# A search over share of Zn replaced by Cu for a given distance to the site's neighbours in ZnS (zinc blende)

For ZnS (zinc blende), we look for the share of Zn replaced by Cu that brings the distance to the site's neighbours to 2.277 Å, allowing a tolerance of 0.003 Å. Each run is a calculation with r2SCAN in the unnamed plane-wave code. It is worth stating the constraint explicitly: the only settings available for runs are 0, 6.25, 12.5 and 25 %.

The first run, at 12.5 %, gives 2.287 Å. That is too high, and from one run we cannot tell which way to go. So we try 25 % as well, which gives 2.278 Å. That lies within the tolerance of the target, so the search ends here.